Target: an electron affinity of 4.21 eV, within 0.07 eV. Candidates: 9 films that contain gallium. Each is calculated in turn with revTPSS in VASP 6.6.1. Structures were relaxed with PBE before these calculations.

The table below gives the band gap of every candidate. These values come from earlier calculations.

| candidate | crystal structure | film | band gap (eV) |
|---|---|---|---|
| AlGa2As3(010) | Imm2 | 12.2 Å | 0.981 |
| YSc2GaN4(110) | – | 10 Å, Ga at the surface | 0.292 |
| Ga3InAs4(010) | Cm | 4.1 Å | 1.868 |
| Sc2GaN3(10-10) | P-3m1 | 8.2 Å | 0.823 |
| AlGa2Sb2As(100) | Imm2 | 8.6 Å | 0.550 |
| MgScGaO4(11-20) | R3m | 5.0 Å | 3.127 |
| ScGaN2(010) | Pmmn | 9.0 Å | 1.610 |
| Ga2O3(0001) | R-3c | 4.5 Å | 2.394 |
| GaInP2(100) | Pmn2_1 | 8.1 Å | 1.805 |

For films that contain gallium, earlier results indicate that the electron affinity is mostly smaller where the band gap is larger. The search uses this to decide which candidate to try. The first candidate is YSc2GaN4(110). Its electron affinity is 4.42 eV. Too high, so the search moves to a larger band gap. AlGa2Sb2As(100) has 0.550 eV and gives 4.18 eV. This is the one that was looked for, with the target of 4.21 eV met.